This search seeks the pressure for which the density of HgPbSe2 (R-3m) equals 9.01 g/cm³ within 0.04 g/cm³. All runs are MACE-MPA-0 calculations in MACE. Only the settings 0, 1.5, 3 and 6 GPa are available for calculation.

Run 1 is at 0 GPa and gives 8.74 g/cm³. The search has so far given a value that is too low. We used the fact that pressure raises the density to choose the next setting. That setting is 1.5 GPa. The result is 8.99 g/cm³. The target is met within the tolerance. The search ends with this run.